# A crystal of specified Debye temperature from crystals that contain scandium

The 16 crystals that contain scandium are searched for a Debye temperature of 680 K, within 20 K, by calculating one candidate at a time with PBEsol in VASP 6.6.1. The table gives the mean atomic mass, already known, for every candidate.

| candidate | structure | mean atomic mass (u) |
|---|---|---|
| ScAl3N4 | Cm | 22.7 |
| Sc2AsP | P4/mmm | 49.0 |
| ScC2 | P6/mmm | 23.0 |
| ScVO4 | Cmcm | 26.6 |
| NaScO2 | R-3m | 25.0 |
| ScAsO4 | Cmmm | 30.6 |
| ScNiAs | half-Heusler | 59.5 |
| YSc3Ni4Bi4 | P-43m | 107.9 |
| Sc5AlN6 | P31m | 28.0 |
| YSc2AlN4 | P2/m | 32.7 |
| ScCd | CsCl type | 78.7 |
| ScCdSbS | R3m | 77.8 |
| Sc4Sb3P | Pm-3m | 72.0 |
| Sc3AlIr4 | Im-3m | 116.3 |
| ScAlGa2N4 | Cmmm | 33.4 |
| ScTlSe2 | R-3m | 101.8 |

Earlier results for crystals that contain scandium show that a higher mean atomic mass mostly goes with a lower Debye temperature. This guides the choice among the candidates.

Starting with ScNiAs gives 456 K. Too low. Next is Sc5AlN6, whose mean atomic mass is lower at 28.0 u, giving 625 K. Since the value is too low, the search moves to a lower mean atomic mass: ScAl3N4 (22.7 u), giving 731 K. To bring the value down, ScVO4 with a higher mean atomic mass (26.6 u) is calculated next: 520 K. The result is too low, so ScC2 follows, with a lower mean atomic mass of 23.0 u. It yields 984 K. This is too high, so a crystal with a higher mean atomic mass comes next: NaScO2, with 25.0 u. It gives 668 K. With the result inside the tolerance of the target, this crystal is the one sought. The search took six runs.